For VGaS4 (Cmmm), we search for the pressure at which the lattice parameter a equals 7.8356 Å within 0.0100 Å. All runs use MACE-MPA-0 in MACE 0.3.16. Runs are possible at 0, 3, 6 and 12 GPa, and at no other setting.

A first run at 12 GPa returns 7.6887 Å. The current result is too low. We use the fact that pressure usually shortens the lattice parameters and choose 6 GPa as the next setting. This run gives 7.7829 Å.

Through the last two results, a straight line hits the target near 2.6 GPa. At 3 GPa, the nearest setting we can use, we get 7.8416 Å. That is close enough to the target 7.8356 Å, and the search ends. It takes three runs in total.